Calculations with PBEsol in VASP were run to find the biaxial strain in the (010) plane that brought the density of Ge2Sb2Se5 (Cm) to 5.66 g/cm³ within 0.01 g/cm³. Runs were possible only at -0.8, 0, +0.8 and +1.6 %.

Run one was done at 0 % and gave 5.75 g/cm³. Because stretching a crystal usually lowers its density, and because the value so far was too high, the search continued with +1.6 %. This run gave 5.58 g/cm³. A straight line through the last two runs reached the target at about +0.85 %. The nearest available setting was +0.8 %, which gave 5.66 g/cm³. That value lay within the tolerance, and the search was closed.